This entry determines the biaxial strain in the (110) plane at which ZnO2 (Pa-3) attains a density of 5.619 g/cm³, within a tolerance of 0.006 g/cm³. The calculations use PBEsol and were run in the unnamed plane-wave code. The available settings are restricted to -0.5, 0, +0.5 and +1 %, and no intermediate values can be computed.

The search begins at +1 %, where the value obtained is 5.542 g/cm³. The value obtained so far is too low. Since stretching a crystal usually lowers its density, the next run is made at +0.5 %, which gives 5.574 g/cm³. A straight line through the last two runs reaches the target at about -0.20 %. The nearest available setting is 0 %, which gives 5.604 g/cm³. Proceeding further in the same direction, the next run is made at -0.5 %. It gives 5.635 g/cm³. No available setting meets the tolerance. The results for -0.5 % and 0 %, which are neighbours, enclose the target of 5.619 g/cm³, and linear interpolation between them places it at about -0.24 %. The nearest result is that of 0 %, namely 5.604 g/cm³.